Target: a maximum zone-centre phonon frequency without LO shift of 137.1 cm⁻¹, within 9.0 cm⁻¹, among 12 crystals that contain copper. Each candidate is calculated in turn with PET-OMAD-S in UPET. Earlier calculations provide the volumes per atom below for the candidates.

| candidate | structure | volume per atom (Å³) |
|---|---|---|
| LiAl2Cu | Heusler | 13.36 |
| Al2Cu | I4/mcm | 14.46 |
| MgCu3 | R-3m | 13.17 |
| RbCu4S3 | P4/mmm | 17.34 |
| InCuTe2 | C2/m | 23.91 |
| Al2CuAu | P-3m1 | 16.51 |
| Al2CuAg | P-6m2 | 14.75 |
| ZrCu2Sb2 | P-3m1 | 20.19 |
| AlNiCu2 | P2/m | 11.66 |
| Cu2AuSn | Cmcm | 15.51 |
| CuW2O6 | Fm-3m | 12.51 |
| Al2Cu | P-3m1 | 14.30 |

Earlier results for crystals that contain copper show that those with a larger volume per atom mostly have a lower maximum zone-centre phonon frequency without LO shift, which guides the choice.

The maximum zone-centre phonon frequency without LO shift of AlNiCu2, the first candidate, comes out as 336.1 cm⁻¹. To lower the result, Al2CuAg is chosen for its larger volume per atom of 14.75 Å³. It gives 282.2 cm⁻¹. A straight line through the last two points meets the target at a volume per atom of about 23.07 Å³, so InCuTe2 (23.91 Å³) is next. It gives 137.8 cm⁻¹. The result meets the target of 137.1 cm⁻¹ within tolerance, and the search ends with this crystal after three runs.